The aim was to find the strain along [0001] under uniaxial stress for which the density of states near the Fermi level of LaRu3Si2 (P6/mmm) equals 0.928 states/eV per atom within 0.005 states/eV per atom. All runs used PBE in CP2K. Calculations are available only at the following settings: -3, -1.5, 0, +1.5 and +3 %.

An initial calculation at +3 % yields 0.960 states/eV per atom. Since the initial calculation was performed at the extreme setting and already exceeded the target, the search could continue in one direction only. The setting +1.5 % was examined next and yielded 0.927 states/eV per atom. The result is within the tolerance, so no further runs were required. Interpolated between the runs, exactly 0.928 states/eV per atom would be attained at roughly +1.55 %.